We want to find the biaxial strain in its plane at which the band gap of InBiSe3 (single layer) reaches 1.077 eV, within 0.009 eV. We answer this with calculations using TPSS in VASP. The structures used here come from an earlier relaxation with PBEsol. The runs are limited to 0, +0.75, +1.5 and +3 %.

The first run is at 0 %. It gives 1.254 eV.

The search started at one end of the range, and the result was too high. That leaves only the settings on one side. I chose +0.75 % for the next run. The result was 1.210 eV.

A linear estimate from the last two runs gives about +3.02 %. The closest setting we have is +3 %. The run there gives 1.073 eV.

This is within the tolerance of the target, so the search ends.